Task: among 10 crystals of space group P4mm, find one whose elastic constant C13 is 22.5 GPa, within 3.0 GPa. Candidates are computed one after another. We use PET-MAD-S 1.6 in UPET.

From earlier calculations we have the following mean nearest-neighbour distances.

```
candidate,mean nearest-neighbour distance (Å)
TiMoGe2,2.659
TaWSi2Ge2,2.664
Cu4SbAs,2.509
BaSn2AsP,2.830
TiAlIrRu,2.610
Ba2VSbN4,2.158
Ti3Al11W2,2.717
LaYGa4Pt4,2.645
K2Ag2TeSe,3.044
NbWSi2Ge2,2.664
```

For crystals of space group P4mm, mean nearest-neighbour distances and elastic constants C13 mostly move in opposite directions in earlier results. So a larger mean nearest-neighbour distance points to a lower elastic constant C13. The choice follows this rule.

We start with Cu4SbAs. The result is 88.3 GPa. The value is too high. We choose K2Ag2TeSe, whose mean nearest-neighbour distance is larger, at 3.044 Å. It returns 21.4 GPa. That is the crystal we wanted. The search took two runs.